A crystal with the wanted band gap among crystals of three elements

The question was which of these 11 crystals of three elements has a band gap of 1.16 eV, give or take 0.20 eV. I ran the candidates one by one with r2SCAN in the unnamed code.

Earlier calculations give the mean nearest-neighbour distance for each candidate:

```
candidate         mean nearest-neighbour distance (Å)
LiNbO3 (R-3c)                                    1.97
TaSiC2 (R3m)                                     1.96
Na5LiC6 (Imm2)                                   1.90
CaZn5Te6 (P-31m)                                 2.89
ScAl3N4 (Amm2)                                   1.90
LaFeSi (P4/nmm)                                  2.54
Ta2MoO8 (Cmm2)                                   1.87
NaLiC2 (Imm2)                                    1.82
Zn2CdTe3 (P3m1)                                  2.68
AlGa5As6 (R3)                                    2.45
InTlTe2 (I4/mcm)                                 3.03
```

For crystals of three elements, earlier results show a clear trend. A larger mean nearest-neighbour distance usually means a smaller band gap. So I picked candidates with that in mind.

The first candidate was CaZn5Te6. Its band gap came out at 0.00 eV. That is too low, so I picked a crystal with a smaller mean nearest-neighbour distance: LaFeSi, at 2.54 Å. It gave 0.00 eV. That falls short. A crystal with a smaller mean nearest-neighbour distance should help, so I ran LiNbO3, whose mean nearest-neighbour distance is 1.97 Å. It gave 2.98 eV. The last two results, on a straight line, call for a mean nearest-neighbour distance near 2.32 Å. Among the remaining crystals, AlGa5As6 is closest with 2.45 Å. Its result was 1.09 eV. That matches 1.16 eV within the tolerance. This is the one. It took four runs.